We now ask which of 9 crystals of space group R3m has a density of 3.5 g/cm³, within 0.2 g/cm³. The density is calculated with PBEsol in VASP, one candidate at a time.

Each candidate comes with a known mean atomic mass, listed here.

| candidate | mean atomic mass (u) |
|---|---|
| Co3Sn2SeO | 72.74 |
| Cd3Hg4Se3S4 | 107.48 |
| VSiC2 | 25.76 |
| Si5Ge2Sn3 | 64.18 |
| Ag2IBr | 105.64 |
| NbW3C3 | 97.21 |
| MnSbO3 | 44.94 |
| Y2Pt2SiTe | 120.61 |
| Cs4NaLiGa2Cl12 | 56.32 |

The choice is guided by what earlier results show for crystals of space group R3m. Within this group, a higher mean atomic mass mostly comes with a higher density.

We begin with Y2Pt2SiTe, which gives 9.0 g/cm³. This is too high, so we turn to a crystal with a lower mean atomic mass: Si5Ge2Sn3, whose mean atomic mass is 64.18 u. It gives 4.4 g/cm³. From a linear estimate based on the last two runs, the target should lie at a mean atomic mass near 53.14 u. The closest candidate left is Cs4NaLiGa2Cl12, with 56.32 u. Its result is 3.5 g/cm³. With this, the target of 3.5 g/cm³ is met, and the search among the crystals ends.